Using PET-OMat-S in UPET 0.3.1, the maximum zone-centre phonon frequency without LO shift was computed candidate by candidate to find, among 14 crystals that contain antimony, one at 693.8 cm⁻¹ within 8.0 cm⁻¹.

The following table contains the mean atomic mass of all candidates, which was known in advance.

| candidate | structure | mean atomic mass (u) |
|---|---|---|
| Al4Ga4Sb5As3 | P3m1 | 76 |
| La2GaNiSb4 | P-4m2 | 112 |
| Ga7Sb3P4 | R3m | 70 |
| Co2SbAsS2 | P2_1 | 63 |
| Al2Ga3SbAs4 | R3m | 68 |
| VOsSb | half-Heusler | 121 |
| K4BeSb2 | R-3m | 58 |
| Al2Ga3Sb2As3 | R3m | 73 |
| Al3GaSb2As2 | P-4m2 | 68 |
| YbScSb4 | Amm2 | 118 |
| NaZnSb | P4/nmm | 70 |
| In6SbP5 | P3m1 | 80 |
| Al2GaSb2As | P3m1 | 74 |
| MnPtSb | half-Heusler | 124 |

Candidates were chosen according to earlier findings for crystals that contain antimony, in which a higher mean atomic mass mostly accompanied a lower maximum zone-centre phonon frequency without LO shift. The first candidate was La2GaNiSb4, with a calculated maximum zone-centre phonon frequency without LO shift of 171.6 cm⁻¹. The value lay below the target, and the search moved to a lower mean atomic mass. The candidate K4BeSb2, with a mean atomic mass of 58 u, gave 697.8 cm⁻¹. This value fell within the tolerance, so the crystal was accepted and the search was concluded.